MgGaInO4 (R3m): the biaxial strain in the (0001) plane that gives a wanted in-plane stress

Using CP2K and optB88-vdW, we sought the biaxial strain in the (0001) plane at which the in-plane stress of MgGaInO4 (R3m) comes to 1.821 GPa, with a tolerance of 0.400 GPa. We can run at -1.6, -0.8, +0.8 and +1.6 % and at no other setting.

The first run, at -0.8 %, gives -2.035 GPa. Because more stretching needs more tensile stress, a result that is too low points to +0.8 %. That run gives 1.955 GPa. That meets the target: +0.8 % gives 1.955 GPa, after two runs.